Which share of C replaced by Si brings KLaC2O6 (Pmn2_1) to the wanted formation energy?

The task is to find the share of C replaced by Si that brings the formation energy of KLaC2O6 (Pmn2_1) to -2.2111 eV/atom, within 0.0200 eV/atom. Calculations with SevenNet-0 in SevenNet answer it. At present the workflow accepts just the settings 0, 25, 75 and 100 %.

At 75 %, the first calculation yields -2.4877 eV/atom.

We are below the target, but one result cannot show the direction. A second run at 0 % gives -2.2205 eV/atom.

That meets the tolerance, and the search for -2.2111 eV/atom ends here.